We look for the share of Sr replaced by Ba that brings the Poisson's ratio of SrHg (CsCl type) to 0.2757, allowing a deviation of 0.0010. Each run uses PET-OMAD-S in UPET. Calculations can only be carried out at the following settings: 0, 33.3, 66.7 and 100 %.

The search begins with a run at 66.7 %, which gives 0.2719. The first result falls short of the target. A second point is needed to see the direction, so we calculate at 100 % and get 0.2759. No more runs are needed, since this result is within the tolerance of the target.